Goal: among 11 crystals that contain titanium, find one with an elastic constant C33 of 347 GPa, within 9 GPa. Elastic constant C33 is calculated one candidate at a time with CHGNet 0.3.0 in the chgnet package.

For each candidate, volume per atom is already known from earlier calculations:

```
candidate,structure,volume per atom (Å³)
Ba2TiO4,I4/mmm,15.86
La2TiNiO6,P4/mmm,12.21
TiTaO4,R-3m,10.02
TiAg2MoO6,P4/mmm,12.13
Sr2TiMnO6,P4/mmm,11.96
TiAl2BiO6,R3,10.64
TiRu2PbO6,R3,12.09
La2TiFeO6,P4/mmm,12.41
Ti2CdNiO6,R3,11.23
SrTiFe2O6,P4/mmm,11.21
SrTiAl2O6,P4/mmm,10.11
```

Among crystals that contain titanium, earlier results link a larger volume per atom to a lower elastic constant C33 in most cases. The search uses this to pick the next candidate. The first crystal calculated is TiAg2MoO6, with an elastic constant C33 of 290 GPa. The result is below target, so SrTiFe2O6, with a smaller volume per atom of 11.21 Å³, is next. It gives 322 GPa. The last two points, joined by a straight line, reach the target at volume per atom ≈ 10.49 Å³. Next TiAl2BiO6 (10.64 Å³): 184 GPa. TiAl2BiO6 goes the wrong way. Volume per atom alone does not decide the outcome. Result too low. Next candidate TiTaO4, volume per atom 10.02 Å³, smaller than before. Result 351 GPa. 351 GPa for TiTaO4 is within tolerance. Four runs in all.